Calculations with Tersoff, carried out in LAMMPS 22 Jul 2025, are used to find the strain along [010] under uniaxial stress that brings the uniaxial stress of Si7C (Amm2) to 1.49 GPa, within 0.20 GPa. Calculations are available only at the following settings: -1, -0.5, +0.5 and +1 %.

The search begins at -0.5 %, with a result of -0.81 GPa.

So far the result is too low, and more stretching needs more tensile stress. The search therefore moves to +0.5 %, which gives 0.74 GPa.

Drawing a straight line through the two latest results puts the target near +0.98 %. At +1 %, the nearest setting, the result is 1.52 GPa.

The search is complete after three runs, since the result lies within the tolerance.

Listed in order of execution, the runs are as follows.

| strain (%) | uniaxial stress (GPa) |
|---|---|
| -0.5 | -0.81 |
| 0.5 | 0.74 |
| 1 | 1.52 |